## Finding the strain along [111] under uniaxial stress that gives NaF (rock salt) a chosen volume per atom

At which strain along [111] under uniaxial stress does the volume per atom of NaF (rock salt) reach 12.98 Å³, within 0.01 Å³? Calculations with PBE in ABINIT 10.8.3 answer this. Runs can be made at -1, 0, +1 and +2 % only.

The search starts at -1 %. This gives 12.91 Å³. So far the value was too low. The search moved to 0 % because stretching a crystal usually gives it more volume. This run gave 12.97 Å³. The value is within the tolerance of the target, so the search stopped.